At which strain along [1-100] under uniaxial stress does the density of Te (P3_121) reach 6.612 g/cm³, within 0.006 g/cm³? Calculations with PBE+D3(BJ) in the unnamed plane-wave code answer this. The data set covers -4.5, -3, -1.5 and 0 % and no other settings.

We start at -1.5 %. This gives 6.646 g/cm³.

So far the result is too high. We know that stretching a crystal usually lowers its density. This points to 0 %, which gives 6.610 g/cm³. This is close enough to 6.612 g/cm³. The search is complete.